Runs with PBEsol+D3(BJ) in the unnamed plane-wave code determine at which pressure the maximum zone-centre phonon frequency without LO shift of SiGe (zinc blende) comes to 425.7 cm⁻¹, within 1.0 cm⁻¹. Runs are possible only at the following settings: 0, 2, 4 and 6 GPa.

The first run, at 0 GPa, gives 415.6 cm⁻¹.

The result of the first run, made at an end of the range, is too low. Only settings on one side are left, and 2 GPa comes next, giving 425.1 cm⁻¹.

The result is within the tolerance, and the search stops.